This section determines the pressure required for SnO (litharge) to reach a shortest interatomic distance of 2.175 Å within 0.004 Å. All runs were performed in the unnamed plane-wave code at the PBE+D3(BJ) level. Only the settings -1, 0, 0.9, 1.8, 2.1, 4.2, 9, 15, 18, 22.5, 30, 45 and 60 GPa can be used for the runs.

The first setting tested was 45 GPa, giving 2.107 Å. As the result is too low and pressure usually brings the atoms closer together, the search was moved accordingly. With 4.2 GPa, 2.217 Å was obtained. Joining the last two results by a straight line puts the target at roughly 19.78 GPa. At 18 GPa, the nearest available setting, the result was 2.167 Å. From a straight line through the last two points, the target is expected at approximately 15.79 GPa, so the nearest available setting, 15 GPa, was used next, giving 2.176 Å. The target of 2.175 Å is thereby met within the tolerance, and the search was stopped.